Screening crystals that contain indium by maximum zone-centre phonon frequency without LO shift

Using MACE-MPA-0 in MACE, we work through 10 crystals that contain indium, one at a time, in search of a maximum zone-centre phonon frequency without LO shift of 182.17 cm⁻¹ within 20.00 cm⁻¹. The following table shows the bulk modulus of each candidate, taken from earlier calculations.

```
candidate   structure  bulk modulus (GPa)
YSc2In2N5          Cm                 165
InNi2Sn       Heusler                 109
Al2GaInN4        P2/m                 232
In2Ru            Fddd                 112
InFe2Co4Sb       R-3m                 181
Hf2InN       P6_3/mmc                 154
GaIn2P3        C222_1                  72
InCoNi2Sb        P3m1                 118
In4NiCu          I422                  68
AlInCu2O4        P2/m                 139
```

For crystals that contain indium, earlier results link a higher bulk modulus to a mostly higher maximum zone-centre phonon frequency without LO shift, and the search relies on this link. Our first calculation, for InNi2Sn, gives a maximum zone-centre phonon frequency without LO shift of 145.79 cm⁻¹. To bring the result up, we take a crystal with a higher bulk modulus, namely InCoNi2Sb at 118 GPa. Its result is 270.56 cm⁻¹. Since the result is too high, the next candidate has a lower bulk modulus. We choose In2Ru (112 GPa) and obtain 175.95 cm⁻¹. The result matches the target within the tolerance, which identifies this crystal as the one sought.